Candidates: 8 crystals that contain lead. Target maximum zone-centre phonon frequency without LO shift: 251.6 cm⁻¹, within 7.0 cm⁻¹. Method: LDA in GPAW, one candidate at a time. Earlier calculations give the mean nearest-neighbour distance of each candidate:

| candidate | structure | mean nearest-neighbour distance (Å) |
|---|---|---|
| CdPbSe2 | R-3m | 2.851 |
| RbPbI3 | cubic perovskite | 3.315 |
| Ge3Pb | P3m1 | 2.510 |
| Lu3PbC | Pm-3m | 2.523 |
| YPb3 | Cu3Au type | 3.355 |
| PbSe | rock salt | 3.016 |
| PtPbTeSe | R3m | 2.733 |
| PbS | rock salt | 2.919 |

The choice is guided by earlier results for crystals that contain lead. There, a larger mean nearest-neighbour distance usually means a lower maximum zone-centre phonon frequency without LO shift. First up: PbSe, with a calculated maximum zone-centre phonon frequency without LO shift of 53.2 cm⁻¹. Too low. Ge3Pb, with a smaller mean nearest-neighbour distance of 2.510 Å, comes next. It yields 253.3 cm⁻¹. This is the crystal sought. The search ends after two runs.